Here the aim is to adjust the pressure until the band gap of RbI (rock salt) comes within 0.01 eV of 4.97 eV. Each run is a calculation with HSE06@PBE in GPAW 26.7.0. The crystal structures used here had previously been relaxed with r2SCAN. In the present case, a calculation can be run at 0, 0.5, 1 and 1.5 GPa only.

At 0 GPa, the calculated value is 4.74 eV. With the first run at an end of the range and its result too low, the remaining candidates lie on one side. 1 GPa is run next and gives 4.90 eV. Assuming a straight line through the two most recent points, we expect the target at about 1.44 GPa. The run at 1.5 GPa, the nearest available setting, gives 4.97 eV. The value agrees with the target of 4.97 eV within the tolerance, which concludes the search after three runs.